This section records a search among 13 point defects in crystals that contain nitrogen for one with a substitution energy of 3.36 eV, within 0.30 eV. Each candidate was calculated in turn with PBEsol in the unnamed code.

I start from the changes in volume per atom obtained in earlier calculations, which the table below gives for each candidate.

| candidate | crystal structure | defect | change in volume (%) |
|---|---|---|---|
| ZrHf3Ti2N6 | C2/m | Nb-doped, cell of 24 atoms | 0.82 |
| ZrN | rock salt | P-doped, cell of 32 atoms | 3.27 |
| Zr3CN | R-3 | Hf-doped, cell of 30 atoms | −0.22 |
| InN | wurtzite | Ta-doped, cell of 36 atoms | 0.50 |
| Th2BrN2Cl | P2_1/m | Te-doped, cell of 24 atoms | 1.42 |
| Ti6CN5 | C2/m | Se-doped, cell of 24 atoms | 6.35 |
| TiTaCN | R3m | Bi-doped, cell of 28 atoms | 3.66 |
| Ca4GeN4 | P2_1/c | Sb-doped, cell of 36 atoms | 2.54 |
| TiMo3N4 | P-6m2 | Bi-doped, cell of 32 atoms | 3.88 |
| Ga2PN | P3m1 | Se-doped, cell of 36 atoms | 1.45 |
| YAl3In2N6 | P3m1 | C-doped, cell of 48 atoms | 0.52 |
| AcN | wurtzite | Ge-doped, cell of 48 atoms | 1.70 |
| TiNb2N3 | Cmcm | Bi-doped, cell of 24 atoms | 4.94 |

I relied on a trend seen in earlier results for point defects in crystals that contain nitrogen: where the change in volume per atom is larger, the substitution energy is mostly higher as well. A first run for Bi-doped TiTaCN gives 7.34 eV. That is too high, so I turned next to a crystal with a smaller change in volume per atom: Nb-doped ZrHf3Ti2N6, whose change in volume per atom is 0.82 %. It gives 1.23 eV. A straight line through the last two results puts the target at a change in volume per atom of about 1.81 %. Of the remaining candidates, Ge-doped AcN comes closest (1.70 %), and it gives 2.64 eV. The linear estimate from the last two results is a change in volume per atom of about 2.15 %. Among the remaining crystals, Sb-doped Ca4GeN4 with 2.54 % is nearest, and its result is 2.26 eV. Against the rule of thumb, Sb-doped Ca4GeN4 took the result further from the target. The change in volume per atom alone does not decide the outcome, and the search goes on. Since the result is too low, the next candidate has a larger change in volume per atom. I chose P-doped ZrN (3.27 %), which gives 3.25 eV. This is the crystal sought, with a value that matches 3.36 eV within the tolerance.